Calculations with PBEsol, run in the unnamed code, were used to find the strain along [11-20] under uniaxial stress that brings the mean nearest-neighbour distance of GaInSb2 (R3m) to 2.6940 Å, allowing a deviation of 0.0002 Å. Calculations for this entry are available only at -2, -1, 0, +1 and +2 %.

Starting at 0 %, the calculation gives 2.6935 Å.

Given that stretching a crystal usually moves its atoms apart, a result that is too low calls for a move toward +2 %. The run there gives 2.6945 Å.

By a linear estimate from the last two runs, the target should lie near +1.0 %. Using the closest available setting, +1 %, gives 2.6939 Å.

This meets the target of 2.6940 Å within the tolerance, and the search is complete.